Which biaxial strain in the (0001) plane gives AlCoAg (P3m1) the wanted density

The density of AlCoAg (P3m1) was to be brought to 7.34 g/cm³, within 0.02 g/cm³, by choosing the biaxial strain in the (0001) plane. Each run used r2SCAN in GPAW. Runs were possible only at 0, +0.8, +1.6 and +2.4 %.

The search started at 0 %, which gave 7.46 g/cm³. The last value came out too high. As stretching a crystal usually lowers its density, the appropriate side was clear, and +0.8 % produced 7.37 g/cm³. Since the last step had not gone far enough, the search continued to +1.6 %, which gave 7.29 g/cm³. Between +0.8 % and +1.6 %, adjacent among the available settings, the result passed through 7.34 g/cm³. Neither run was within the tolerance, however. The best was +0.8 % (7.37 g/cm³). Linear interpolation placed the target at roughly +1.10 %.